The aim of this search is to find the thickness of a film with (100) faces at which the ionisation energy of Al2O3 (C2/m) reaches 8.11 eV, within 0.01 eV. Each setting is checked by a calculation with HSE06@PBE in GPAW. The structures used here were relaxed beforehand with LDA, a separate method from the one used for the properties. Runs are possible only at the following settings: 5.7, 11.4, 17 and 22.7 Å.

The initial run is made at 22.7 Å and returns 8.06 eV.

With the starting setting at the edge of what is available and its result below the target, the search can only proceed in one direction. It moves to 17 Å, where the calculation returns 8.11 eV. This result lies within the tolerance around the target of 8.11 eV, so the search stops here after two runs.